Target: a minimum direct gap of 8.006 eV for NaCl (rock salt), with a tolerance of 0.004 eV. We vary the strain along [001] under uniaxial stress and calculate each case with G0W0@PBEsol in VASP. The crystal structures were relaxed beforehand with PBEsol, a different method from the one used here. Any run has to use one of -1, 0, +1 and +2 %. Settings in between are not available.

The first run, at 0 %, gives 7.998 eV.

This is below the target, and one run is not enough to know which way to move. At -1 % the result is 8.018 eV. Between -1 % and 0 %, which are neighbours, the result passes through 8.006 eV. Still, neither run is within the tolerance. We report 0 % as the closest, at 7.998 eV. A straight line between the two points gives about -0.4 % for the target.